This section follows a search for the pressure that brings the change in volume per atom of ScInSeO2 (P2/m) to -7.165 %, with a tolerance of 0.800 %, based on PBEsol runs in VASP. Runs are available at 5, 10, 15 and 20 GPa and at no other settings, which means the setting in question can only be one of these.

The initial run is made at 15 GPa and gives -12.582 %.

The result falls short of the target, and a second point is needed to tell which way to move. At 5 GPa, the value is -5.380 %.

Since the results at 5 GPa and 15 GPa bracket the target, 10 GPa, which lies between them, is tried next. It gives -9.385 %.

Although -7.165 % falls between the results of the adjacent settings 5 GPa and 10 GPa, neither lies within the tolerance, so the search ends without a match. The best available setting is 5 GPa, giving -5.380 %, and interpolating linearly between the two results gives about 7.2 GPa.